## Selecting from crystals of space group Pnma by effective hole mass

Which of 10 crystals of space group Pnma has an effective hole mass of 1.69 mₑ, within 0.07 mₑ? We calculate the effective hole mass one candidate at a time with r2SCAN in the unnamed code.

Earlier calculations give the band gap of each candidate, listed below.

| candidate | band gap (eV) |
|---|---|
| LaScSe3 | 1.64 |
| Al2GeO4F2 | 5.23 |
| AgSbS | 0.35 |
| PbF2 | 4.77 |
| Y3NbO7 | 3.49 |
| TlAgS | 0.64 |
| ScTa3O9 | 3.18 |
| SrHgO2 | 0.78 |
| LaInSe3 | 1.28 |
| SrZnO2 | 2.78 |

Among crystals of space group Pnma, a larger band gap has mostly gone with a larger effective hole mass in earlier results. We use this to pick candidates. We start with AgSbS, which gives 0.22 mₑ. Since the value falls short, we try ScTa3O9, whose band gap is larger at 3.18 eV. It gives 1.65 mₑ. This is the crystal we were after, which completes the search.